Using LAMMPS with MEAM, I searched for the biaxial strain in the (001) plane at which the strain normal to the plane of MnFe2Co (P2/m) comes to -1.623 %, within 0.200 %. Calculations were possible at -2, -1, +1 and +2 %, and at no other settings.

At -1 % the result is 0.888 %.

The value so far is too high. Since a crystal that is stretched in a plane usually gets thinner across it, the next run goes to +2 %, which gives -1.649 %.

Close enough to the target of -1.623 %. Done after two runs.

For exactly -1.623 %, interpolation between the runs gives roughly +1.97 %.